Sought is the pressure at which LaScO3 (R-3c) has a volume per atom of 13.069 Å³, within 0.020 Å³. Calculations with PET-MAD-S 1.6 in UPET 0.3.1 are used. The settings available for runs are limited to 0, 2, 4 and 6 GPa.

At 0 GPa, a value of 13.229 Å³ is obtained. It is known that pressure lowers the volume per atom. With the current value too high, 4 GPa was therefore chosen next, and 12.897 Å³ was obtained.

A straight line through the last two runs reaches the target at about 1.9 GPa. The nearest available setting is 2 GPa, which gives 13.057 Å³. The target of 13.069 Å³ is thus met within the tolerance, and the search is concluded after three runs.